**Finding the thickness of a film with (110) faces at which SrCaSbI (P4/mmm) reaches a target electron affinity**

At which thickness of a film with (110) faces the electron affinity of SrCaSbI (P4/mmm) comes to 3.169 eV, within 0.004 eV, is settled here by calculations with PBE+D4 in CP2K 2026.2. Within this work, runs are possible at 6.6, 9.9, 13.2 and 16.5 Å and at no other settings.

At 16.5 Å, the first run yields 3.181 eV.

A value that is too high at an end of the range leaves just one direction to go. So the search moves to 9.9 Å. This run gives 3.056 eV.

With the target bracketed by the runs at 9.9 Å and 16.5 Å, the setting 13.2 Å in between is chosen next. The result is 3.170 eV.

The tolerance is satisfied at this point, which concludes the search.

Gathered here, in order of execution, are all the runs discussed in the preceding paragraphs.

| thickness (Å) | electron affinity (eV) |
|---|---|
| 16.5 | 3.181 |
| 9.9 | 3.056 |
| 13.2 | 3.170 |